Goal: a volume per atom of 11.11 Å³ for Li2PdO2 (Immm), within 0.02 Å³, by choosing the biaxial strain in the (100) plane. Method: PBE, run in the unnamed plane-wave code. Only the settings 0, +1, +2 and +3 % are open to us.

At 0 %, the first run yields 10.63 Å³. At this point the value is too low. A known fact helps here: stretching a crystal usually gives it more volume. It points the search toward +2 %. The value for +2 % is 10.95 Å³. Draw a straight line through the last two results. It meets the target near +3.0 %. We run the nearest setting, +3 %, and get 11.11 Å³. The result is close enough to 11.11 Å³. The search is complete after three runs.